We want to find the biaxial strain in the (001) plane that brings the mean nearest-neighbour distance of AlBN2 (P-4m2) to 1.6799 Å, give or take 0.0006 Å, using PBEsol in VASP 6.6.1. Runs can be done at -1.5, -1, -0.5 and 0 %, but not at any setting in between or beyond.

A first calculation at 0 % yields 1.6926 Å. So far the value is too high. Since stretching a crystal usually moves its atoms apart, the next setting to try is -1 %, which gives 1.6843 Å. From a straight line through the two latest results, the target should be reached at about -1.53 %. Running at -1.5 %, the nearest option, gives 1.6801 Å. This result is close enough, so no further runs are needed.